### Locating the biaxial strain in the (111) plane at which AlCo (P2_13) reaches a set density

For AlCo (P2_13), which biaxial strain in the (111) plane brings the density to 5.91 g/cm³, within 0.01 g/cm³? Each trial is a PBEsol calculation in VASP 6.6.1. The available settings are 0, +1.2, +2.4 and +3.6 %. There are no runs at any other setting.

The first calculation, at 0 %, yields 6.08 g/cm³. We know that stretching a crystal usually lowers its density. With the current value too high, that points to +2.4 %, and the run there gives 5.91 g/cm³. Inside the tolerance. The search finishes after two runs.